# The biaxial strain in the (11-20) plane that gives CoCuSn2 (P-3m1) a chosen mean nearest-neighbour distance

The aim is to find the biaxial strain in the (11-20) plane at which the mean nearest-neighbour distance of CoCuSn2 (P-3m1) reaches 2.5401 Å, within 0.0010 Å. Calculations with PBEsol in GPAW answer this. The set of possible settings was limited to -1.5, -1, -0.5 and 0 %.

A first calculation at 0 % returns 2.5477 Å. The result so far is too high. It is known that stretching a crystal usually moves its atoms apart. The next run therefore uses -0.5 %. It gives 2.5395 Å. This value meets the target of 2.5401 Å within the tolerance. The search is complete.